Out of 12 crystals of four elements, one with a band gap of 3.7 eV is sought, within 0.2 eV. Each candidate is calculated in turn with rSCAN in GPAW. Before these calculations, the structures had been relaxed with PBE.

The table below gives the mean atomic mass of each candidate, known in advance.

```
candidate    structure  mean atomic mass (u)
CsYCdSe3          Cmcm                  95.2
Al2GaBN4            Pm                  23.8
CsLiTa2O6          R3m                  59.8
NaSnIBr2        P4/mmm                  85.7
Cs2NaInF6        Fm-3m                  51.8
AlAgTeSe            Cc                  85.4
Ga3SbAsP          P3m1                  72.8
YGaH2O4             Pm                  28.1
Al3Ga2As3P2         Cm                  50.7
MgZnSi2O6         P2/m                  24.2
Ga6SbPSe4         C2/m                  73.9
YScAlN3           P3m1                  33.8
```

For crystals of four elements, earlier results show that the band gap is mostly smaller where the mean atomic mass is higher. This helps in choosing which candidate to try.

The search starts with YScAlN3, which gives 0.8 eV.

The value lies below the target, so the next candidate needs a lower mean atomic mass. MgZnSi2O6, with 24.2 u, gives 3.7 eV.

That matches the target of 3.7 eV, so this is the crystal sought. The search stops here.